The question here is at which biaxial strain in the (0001) plane the minimum direct gap of GaAlAs2 (R3m) reaches 0.930 eV, within 0.030 eV. Calculations with HSE06@PBE in GPAW are used to answer it. The structures used here come from an earlier relaxation with PBE. Only the settings -1, 0, +1 and +2 % can be used for the calculations.

Starting at 0 %, the calculation gives 1.363 eV. The result is too high. To see which way to move, a second run is made at +2 %, giving 0.925 eV.

This meets the tolerance, and no further runs are needed. An interpolation between the runs gives about +1.98 % as the setting for exactly 0.930 eV.